For BaSr2Sn3O9 (P4/mmm), we look for the strain along [110] under uniaxial stress at which the density comes to 6.562 g/cm³, within 0.005 g/cm³. Each run is a calculation with r2SCAN in VASP. Calculations are available only at the following settings: 0, +0.8, +1.6 and +2.4 %.

The search begins at 0 %, where the result is 6.577 g/cm³.

The value so far is too high. Since stretching a crystal usually lowers its density, the next setting should lie on the side this indicates, so we try +0.8 %. It gives 6.550 g/cm³. The search ends without a matching setting. Between 0 % and +0.8 %, which lie next to each other, the result passes through 6.562 g/cm³, but neither of them comes within the tolerance. Of the two, +0.8 % is closer, with 6.550 g/cm³. Interpolating linearly, the target would be reached at about +0.44 %.